Among 15 crystals that contain indium, we look for a Young's modulus of 303.75 GPa, with a tolerance of 10.00 GPa. The Young's modulus is calculated with PET-MAD-S 1.6 in UPET, one crystal after another.

For each candidate the formation energy is already known from earlier calculations:

| candidate | formation energy (eV/atom) |
|---|---|
| Sc2AlIn3N6 (C2/m) | −0.8813 |
| Sc2InN3 (Immm) | −1.4506 |
| Al2InPN2 (P3m1) | −0.5861 |
| In3Ag7Au2 (Amm2) | 0.0034 |
| AlIn5As2N4 (Cm) | −0.1936 |
| In7Sb6As (R3m) | −0.2482 |
| Ga2InAs3 (I-4m2) | −0.4051 |
| In8Sb3As5 (Pm) | −0.3047 |
| Al3GaIn2P6 (P31m) | −0.5587 |
| Al5InP6 (Pmm2) | −0.6688 |
| InN (wurtzite) | −0.1273 |
| Al2GaIn2As5 (Cm) | −0.4763 |
| Ga2InSb2As (Cm) | −0.2673 |
| Sc2Al3GaIn2N8 (C2/m) | −1.0315 |
| Mg4AlIn3 (R-3m) | −0.0706 |

Earlier results for crystals that contain indium show that those with a higher formation energy mostly have a lower Young's modulus. This guides the choice of candidates.

We start with AlIn5As2N4, which gives 106.94 GPa. That falls short. A crystal with a lower formation energy is next, namely Sc2AlIn3N6 at −0.8813 eV/atom, giving 304.31 GPa. This crystal is the one we were looking for.